### Finding the pressure that gives AlCo2CuO4 (C2/m) a target lattice parameter a

This search looks for the pressure that brings the lattice parameter a of AlCo2CuO4 (C2/m) to 11.6723 Å, to within 0.0040 Å, using PBE calculations in GPAW 26.7.0. Only the settings 0, 3, 6 and 12 GPa are supported for runs.

A first calculation at 3 GPa gives 11.6452 Å.

0 GPa is chosen next because the value is too low and pressure usually shortens the lattice parameters. The calculation returns 11.6697 Å.

The result matches the target 11.6723 Å within the tolerance, so no further runs are needed.